Search of crystals of space group Pmm2 that contain nitrogen for a wanted effective hole mass

A crystal with an effective hole mass of 0.447 mₑ, within 0.009 mₑ, was sought among 8 crystals of space group Pmm2 that contain nitrogen. The effective hole mass was calculated for one candidate after another with r2SCAN in VASP. Listed below is the band gap of each candidate, taken from earlier calculations.

| candidate | band gap (eV) |
|---|---|
| Sc6AlInN8 | 0.810 |
| Sc3Al2InN6 | 1.419 |
| YSc2InN4 | 1.173 |
| AlGa3P3N | 0.990 |
| YSc3Al2N6 | 0.896 |
| YScAlInN4 | 1.709 |
| YSc2AlN4 | 0.749 |
| Sc2AlInN4 | 1.611 |

Earlier results for crystals of space group Pmm2 that contain nitrogen show that those with a larger band gap mostly have a larger effective hole mass, and this was used to guide the choice of candidates.

A value of 0.265 mₑ was obtained for AlGa3P3N, the first candidate. Too low a result was obtained, and the next candidate, Sc2AlInN4, was picked for its larger band gap of 1.611 eV. Its result is 0.588 mₑ. A straight line through the last two results puts the target at a band gap of about 1.340 eV. Of the candidates left, Sc3Al2InN6 comes nearest (1.419 eV), and it gave 0.466 mₑ. The result exceeded the target, and YSc2InN4, whose band gap was 1.173 eV, was chosen for its smaller band gap. It gave 0.418 mₑ. The search has been stopped without a match. From the results so far and the rule that guided the search, the wanted crystal should have a band gap between 1.173 eV and 1.419 eV, but none of the untried candidates falls in that range. The closest result was that of Sc3Al2InN6, with 0.466 mₑ.